W2MoO9 (Cmmm): the mean nearest-neighbour distance as a function of the biaxial strain in the (010) plane

This search looks for the biaxial strain in the (010) plane at which the mean nearest-neighbour distance of W2MoO9 (Cmmm) equals 1.873 Å, with a tolerance of 0.003 Å. The calculations are done with LDA in SIESTA 5.4.2. No setting other than -4.5, -3, -1.5 and 0 % is available for a run.

At 0 %, the starting point, the result is 1.889 Å. It is established that stretching a crystal usually moves its atoms apart. With the value so far too high, the search continues at −1.5 %. The result is 1.872 Å. With the target at 1.873 Å, the result falls within the tolerance. The search therefore stops. Interpolation between the runs gives about −1.41 % for a value of exactly 1.873 Å.